# The maximum atomic spin moment of crystals that contain tungsten: locating a chosen value

Among 12 crystals that contain tungsten, the aim is to find one with a maximum atomic spin moment of 0.58 μB, within 0.06 μB, by calculating the maximum atomic spin moment with PBE in FLEUR MaX-R8.1 for one candidate after another. The crystal structures had been relaxed with PBEsol before these calculations.

The density of states near the Fermi level of each candidate is known from earlier calculations and is listed below.

```
candidate	structure	DOS within 0.2 eV of the Fermi level (states/eV per atom)
MnWMoB2	Cmmm	0.5
AlCu2W	Heusler	1.1
CoW6Mo	P-6m2	1.2
AlCo2W	Heusler	1.0
Mn3Zn4W	P4/mmm	0.5
TiCo4W	F-43m	1.6
MnW	R-3m	1.2
MnW	CsCl type	1.5
MnW3	R-3m	0.8
CoW	WC type	1.0
VW4N5	I4/m	0.5
Al5CoW2	P4/mmm	0.4
```

Earlier results for crystals that contain tungsten show that those with a higher density of states near the Fermi level mostly have a smaller maximum atomic spin moment, which guides the choice among these candidates.

The search starts with CoW6Mo, which gives 0.66 μB.

Too high a result calls for a higher density of states near the Fermi level, and MnW (CsCl type), with 1.5 states/eV per atom, gives 0.58 μB.

Since this is within the tolerance of the target value, this crystal is the one that was looked for, found after two runs.